Question: which of 12 crystals of space group Cmmm has a maximum zone-centre phonon frequency without LO shift of 407.6 cm⁻¹, within 20.0 cm⁻¹? The maximum zone-centre phonon frequency without LO shift is calculated for one candidate at a time, with PBEsol in the unnamed code.

Earlier calculations give the volume per atom of each candidate:

```
candidate	volume per atom (Å³)
In3Ni2Cu	17.117
Ta5V	16.950
ZrHf3N4	11.505
YWO4	12.839
Zr2VWO8	11.818
Hf2TiC3	11.521
TaNb3O8	11.662
Ta2S5	23.818
TaAl6W	15.211
LaWO4	14.236
SiSn3O8	10.991
ScWO4	11.495
```

Among crystals of space group Cmmm, a larger volume per atom mostly goes with a lower maximum zone-centre phonon frequency without LO shift, according to earlier results. The choice follows this. Beginning with ScWO4 gives 816.9 cm⁻¹. Since the value is too high, a crystal with a larger volume per atom is chosen next. This is In3Ni2Cu, with 17.117 Å³, and it gives 247.2 cm⁻¹. By a straight-line estimate the target lies at a volume per atom of about 15.534 Å³. Next is TaAl6W (15.211 Å³), the closest left: 398.9 cm⁻¹. Match found. The search ends with this crystal.